# Setting the density of MgPb2SeS2 (Imm2) through the biaxial strain in the (100) plane

The question here is at which biaxial strain in the (100) plane the density of MgPb2SeS2 (Imm2) reaches 6.293 g/cm³, within 0.006 g/cm³. I answered it with MACE-MPA-0 calculations in MACE. Keep in mind that we can run it at 0, +0.5, +1 and +1.5 %, and at no other setting.

I started at +0.5 %, which gave 6.337 g/cm³.

Up to now the value is too high. It is known that stretching a crystal usually lowers its density. Following that, the search moves on to +1.5 %, where the result is 6.254 g/cm³.

Drawing a straight line through the last two results puts the target at roughly +1.03 %. The closest setting I could use was +1 %, and it gave 6.296 g/cm³.

This result is close enough to 6.293 g/cm³, so no further runs are needed. The search took three runs in total.